Determination of the biaxial strain in the (111) plane at which Sn4Se3S (Pm-3m) attains a specified mean nearest-neighbour distance

The aim is to find the biaxial strain in the (111) plane at which Sn4Se3S (Pm-3m) has a mean nearest-neighbour distance of 3.00 Å, to within 0.01 Å. Calculations were performed with PBE using VASP. Calculations are available only at the following settings: 0, +1.2, +2.4 and +3.6 %.

The search begins at +3.6 %, where the result is 3.04 Å. As stretching a crystal usually moves its atoms apart, and the value obtained so far was too high, the search continued with +1.2 %. The result was 3.02 Å. Moving further in the same direction, the next run is made at 0 %. It gives 3.00 Å. With this result the target of 3.00 Å is met within the tolerance, and the search ends.